The aim is a crystal among 15 crystals that contain cobalt whose longitudinal speed of sound is 4.89 km/s, within 0.08 km/s. The longitudinal speed of sound is obtained with PET-OMat-S in UPET for one candidate after another. Below, each candidate is listed with its known mean atomic mass.

```
candidate   structure  mean atomic mass (u)
CoCu            P-3m1                    61
MnFe2CoNi8       Pmm2                    58
Li2CrCoO4        C2/m                    24
SrCo2O3          Cmmm                    42
CoNi2Pt          C2/m                    93
Fe2Co4Ni         C2/m                    58
Al2Co5Pt         R-3m                    68
In2Co6CN        Fm-3m                    61
Al3Co4Si           R3                    43
Ti3Co4Pt         R-3m                    72
Al4CoNi3        Im-3m                    43
TaCo2Ir        P4/mmm                   123
Fe2CoCu          Pmmm                    59
Ta8Co3Ni         P422                   140
FeCoB2          I-4m2                    34
```

The choice among crystals that contain cobalt is guided by earlier results. Within crystals that contain cobalt, a higher mean atomic mass mostly comes with a lower longitudinal speed of sound.

For CoCu, the first candidate, the longitudinal speed of sound comes out as 5.32 km/s.

Too high, so the search moves to a higher mean atomic mass. Ti3Co4Pt, with 72 u, gives 5.29 km/s.

Since the value is above the target, CoNi2Pt is chosen for its higher mean atomic mass of 93 u. Its result is 4.91 km/s.

This is the crystal sought. The search took three runs.